For Si4GeC3 (P-43m), we look for the strain along [111] under uniaxial stress that brings the transverse strain to -0.31 %, within 0.03 %. The runs are done with PW91 in SIESTA 5.4.2. Runs can only be done at -2, -1, +1 and +2 %. Nothing in between is available.

We start at +1 % and obtain -0.15 %.

We know that a crystal that is stretched in one direction usually shrinks across it. With the value so far too high, the next setting to try is +2 %. It gives -0.29 %.

The target of -0.31 % is met within the tolerance, and the search finishes after two runs.